Target: a distance to the site's neighbours of 2.802 Å for Al4Cu (I4/mmm), within 0.003 Å, set by share of Al replaced by Ge. Runs use PET-OMat-S in UPET. The choice of setting is restricted to 0, 5, 12.5 and 25 %.

At 0 %, the first result is 2.765 Å. Since the first run, at an extreme setting, came out too low, only the settings on one side remain. Setting 5 % follows and gives 2.802 Å. The target 2.802 Å is met within the tolerance, which ends the search after two runs.